### Finding the biaxial strain in the (100) plane that gives MgZn3O4 (Cm) a chosen density

At which biaxial strain in the (100) plane does the density of MgZn3O4 (Cm) reach 5.067 g/cm³, within 0.010 g/cm³? Calculations with r2SCAN in the unnamed plane-wave code answer this. The choice is limited to -2.4, -1.2, 0, +1.2 and +2.4 %, since runs are possible only there.

Starting at 0 %, the value is 5.001 g/cm³. -2.4 % comes next and gives 5.128 g/cm³. It was chosen because the value so far is too low and stretching a crystal usually lowers its density. A straight line through the last two runs reaches the target at about -1.2 %. The nearest available setting, -1.2 %, gives 5.061 g/cm³. The search therefore ends, since the result is within the tolerance.